The question here is which pressure gives BaPbSO2 (P4/mmm) a lattice parameter c of 5.1861 Å, within 0.0070 Å, and we settled it with PBE calculations in GPAW. Calculations are available only at 0, 1.5, 3 and 4.5 GPa, so the answer is limited to these settings.

Starting at 0 GPa, we obtain 5.2332 Å. It is known that pressure usually shortens the lattice parameters. As the value so far is too high, the search turned to 3 GPa, where the result was 5.1395 Å. From a straight line through the two latest points, the target should lie at about 1.5 GPa. The closest setting, 1.5 GPa, gives 5.1833 Å. The result falls within the tolerance, so no further runs are needed. In total the search took three runs.

All of these runs are collected in the following table in the order in which they were carried out.

| pressure (GPa) | c (Å) |
|---|---|
| 0 | 5.2332 |
| 3 | 5.1395 |
| 1.5 | 5.1833 |